We want the biaxial strain in the (001) plane at which Zn4Ni3Cu (I4/mmm) has a density of states near the Fermi level of 0.36 states/eV per atom, within 0.01 states/eV per atom. To find it, runs are made with PBEsol in FLEUR MaX-R8.1. All structures had first been relaxed with r2SCAN, and the calculations were then done on them. Calculations can be run only at the following settings: -0.8, 0, +0.8 and +1.6 %.

A first calculation at 0 % yields 0.39 states/eV per atom. The result exceeds the target, but it does not tell us which way to go. A second run at -0.8 % gives 0.36 states/eV per atom. The value lies inside the tolerance, so the search finishes with two runs.